I looked for the biaxial strain in the (100) plane at which the mean nearest-neighbour distance of TiSi3O8 (Cmmm) hits 1.784 Å (tolerance 0.001 Å), using PET-OMAD-S in UPET 0.3.1. Runs are only available at -2.4, -1.6, -0.8 and 0 %.

First run at -1.6 %, result 1.777 Å. So far the result is too low. Because stretching a crystal usually moves its atoms apart, the setting moves to 0 %, which gives 1.792 Å. A linear estimate from the last two runs points to about -0.85 %, so I ran the nearest setting, -0.8 %: 1.785 Å. That is within the tolerance, so the search stops here.